### Finding the biaxial strain in the (0001) plane that gives Nb2VN3 (P-6m2) a chosen density

Here the biaxial strain in the (0001) plane serves as the setting to be tuned. The goal is a density of 7.38 g/cm³ for Nb2VN3 (P-6m2), within 0.01 g/cm³, as calculated with CHGNet 0.3.0 in the chgnet package. Runs could be carried out at 0, +1.2, +2.4 and +3.6 % and at no other setting.

Starting at 0 %, the calculation returns 7.47 g/cm³. The last result was too high. The correction follows from the fact that stretching a crystal usually lowers its density. The next run was made at +2.4 %. This gave 7.28 g/cm³. A linear estimate puts the target at roughly +1.1 %. The nearest setting, +1.2 %, gives 7.38 g/cm³. The result meets the target of 7.38 g/cm³ within the tolerance. No further run is needed, and the search ends after three runs.